Calculations with SCAN, carried out in VASP for one candidate after another, are used to find which of 9 crystals of space group R3m has a degree of spin polarisation near the Fermi level of 35 % within 3 %. Before these calculations, all structures were relaxed with PBEsol.

For every candidate the mean atomic mass is known in advance. The values are given below.

```
candidate	mean atomic mass (u)
Fe2AsCl	56
Fe2AsI	78
Cr2Pt2SnSb	122
Fe2AsBr	67
TiCrCN	31
Pt2Re2SnSb	167
Mn2Pt2SnSb	123
GaInCuO4	45
ScFeO3	30
```

Previous results for crystals of space group R3m indicate that a higher mean atomic mass mostly comes with a lower degree of spin polarisation near the Fermi level. Candidates are chosen with this in mind.

1. A first calculation, for Fe2AsCl, yields a degree of spin polarisation near the Fermi level of 58 %.
2. This is too high, so a crystal with a higher mean atomic mass comes next: Fe2AsI, with 78 u. It gives 37 %.

That matches the target of 35 % within the tolerance, so this is the crystal that was looked for.